Adjusting pressure to reach a specified density in WMoP2Cl2 (P-6m2)

The aim is to find the pressure at which WMoP2Cl2 (P-6m2) has a density of 6.97 g/cm³, within 0.03 g/cm³. Each run is a PBE+D3(BJ) calculation in VASP. Runs are possible at 0, 1.5, 3 and 6 GPa only.

Starting at 0 GPa gives 6.81 g/cm³.

The result so far is too low, and pressure raises the density. This points to 1.5 GPa. Result: 6.96 g/cm³.

That meets the target of 6.97 g/cm³. Search complete.